Target: density of 3.92 g/cm³ (tolerance 0.09 g/cm³). Candidates: 15 crystals that contain bromine. Method: r2SCAN, GPAW, one candidate per run.

The candidates and their known mean atomic mass:

```json
[
  {"candidate": "CrBr2 (rutile)", "mean atomic mass (u)": 70.60},
  {"candidate": "LiBr (CsCl type)", "mean atomic mass (u)": 43.42},
  {"candidate": "Na3LiBr4 (Pm-3m)", "mean atomic mass (u)": 49.44},
  {"candidate": "CaLiBr3 (cubic perovskite)", "mean atomic mass (u)": 57.35},
  {"candidate": "Sr2IBrCl2 (P-6m2)", "mean atomic mass (u)": 75.49},
  {"candidate": "Sr2CaAsBr3 (P4/mmm)", "mean atomic mass (u)": 75.71},
  {"candidate": "K3BrO (Pm-3m)", "mean atomic mass (u)": 42.64},
  {"candidate": "CsRbPdBr3Cl3 (C2)", "mean atomic mass (u)": 74.54},
  {"candidate": "CsCdIBr2 (P4/mmm)", "mean atomic mass (u)": 106.41},
  {"candidate": "Cs3ScBr6 (Fm-3m)", "mean atomic mass (u)": 92.31},
  {"candidate": "Cs2CdPbBr6 (P4/mmm)", "mean atomic mass (u)": 106.49},
  {"candidate": "CsSnIBr2 (P4/mmm)", "mean atomic mass (u)": 107.67},
  {"candidate": "CsPbBrCl2 (P4/mmm)", "mean atomic mass (u)": 98.18},
  {"candidate": "Zn2BiBr (R-3m)", "mean atomic mass (u)": 104.91},
  {"candidate": "Na4Br3F (Pm-3m)", "mean atomic mass (u)": 43.83}
]
```

In earlier results for crystals that contain bromine, mean atomic mass and density mostly rise together: a higher mean atomic mass means a higher density. This informs which candidate is tried. The first candidate is K3BrO. Its density is 2.54 g/cm³. The result falls short of the target. The next choice, CsRbPdBr3Cl3, has a higher mean atomic mass of 74.54 u and gives 3.98 g/cm³. Search complete: this crystal meets 3.92 g/cm³.